The task is to find the pressure that gives SnGeSiC (Pmm2) a volume per atom of 16.12 Å³. The result may differ from the target by 0.10 Å³. Each run uses PBE in VASP 6.6.1. We can run calculations at the following settings only: 0, 4, 8 and 16 GPa.

The first run is at 0 GPa. It gives 18.45 Å³. At this point the value is too high. The relevant fact is that pressure lowers the volume per atom. This points to 8 GPa as the next setting. The run gives 17.05 Å³.

A linear estimate from the last two runs puts the target near 13.3 GPa. The closest setting that can be used is 16 GPa. The run there gives 16.09 Å³. The result lies within the tolerance. The search took three runs in total.